**Tuning the volume per atom of TaW6 (Fmmm) by biaxial strain in the (010) plane**

The aim is to find the biaxial strain in the (010) plane at which TaW6 (Fmmm) has a volume per atom of 16.190 Å³, to within 0.040 Å³. Calculations were carried out with PBE in Quantum ESPRESSO 7.5. Results can be obtained at -2, -1, 0, +1 and +2 %, but not at intermediate or further settings.

A first calculation at 0 % gives a value of 16.358 Å³. So far the value is too high. It is known that stretching a crystal usually gives it more volume. The search therefore continues with -1 %, and the result is 16.171 Å³.

This result is close enough to the target, within the stated tolerance, and the search ends at this point. If the results are interpolated, the exact value of 16.190 Å³ is expected at about -0.90 %.